This entry seeks, among 9 crystals of space group Cm that contain nitrogen, one with a formation energy of -0.749 eV/atom, within 0.040 eV/atom. The formation energy is calculated for one candidate at a time with PET-OMAD-S in UPET. Earlier calculations give the volume per atom of each candidate, as listed below.

```
candidate     volume per atom (Å³)
Y3Sc4N7                       12.5
Zr2SiGe3N8                    11.0
AlGa3As3N                     19.3
Ga6As4PN                      20.1
Al2AsN                        15.5
Zr2Nb3C2N3                    11.3
AlB2SbN2                      14.7
Sc3AlGaIn3N8                  11.1
Zr3Hf3SiC2N3                  13.1
```

In earlier results for crystals of space group Cm that contain nitrogen, crystals whose volume per atom is larger mostly had a higher formation energy. The search follows this rule within the family. The first candidate is Ga6As4PN, with a formation energy of -0.249 eV/atom. Too high a value calls for a smaller volume per atom. The candidate Al2AsN, with 15.5 Å³, is calculated next and gives -0.766 eV/atom. This is the crystal the search was looking for, found after two runs.